A search among crystals that contain niobium for a given elastic constant C44

The goal is an elastic constant C44 of 170.81 GPa, within 6.00 GPa, among 14 crystals that contain niobium. The candidates are calculated one by one with PET-MAD-S 1.6 in UPET. Earlier calculations already give the formation energy of each candidate, as listed in the table below.

| candidate | formation energy (eV/atom) |
|---|---|
| Ta5NbC6 (P-3m1) | −0.727 |
| Ta4NbN5 (P-6m2) | −1.353 |
| Nb4AlSiN2 (P-6m2) | −0.805 |
| HfTiNbN3 (I4mm) | −1.700 |
| TaNbMo2 (Heusler) | −0.154 |
| Ta2Nb2WC5 (R-3m) | −0.530 |
| NbW3CN3 (P3m1) | −0.420 |
| NbPtIrRu (P4mm) | −0.204 |
| Nb4CS3 (P3m1) | −0.874 |
| Nb3Mo3C2N4 (P-3m1) | −0.502 |
| NbRu2 (cubic Laves) | −0.064 |
| Nb2Ru (I4/mmm) | −0.224 |
| Hf2Nb3N5 (R-3m) | −1.481 |
| TiNbMo2 (Heusler) | −0.092 |

For crystals that contain niobium, earlier results suggest that the formation energy and the elastic constant C44 mostly move in opposite directions, so those with a higher formation energy tend to have a lower elastic constant C44. This guides the choice.

For NbRu2, the first candidate, the calculation yields 88.64 GPa. Below target. A candidate with a lower formation energy is taken: Nb4CS3, formation energy = −0.874 eV/atom, giving 116.71 GPa. Because the result is too low, we choose Ta4NbN5 next, whose formation energy of −1.353 eV/atom is lower. Its value is 207.97 GPa. The search ends here without a match. Going by the results so far and the rule that guided the search, the crystal we are after should have a formation energy between −1.353 eV/atom and −0.874 eV/atom, but none of the candidates we have not yet tried falls in that range. The closest result came from Ta4NbN5, at 207.97 GPa.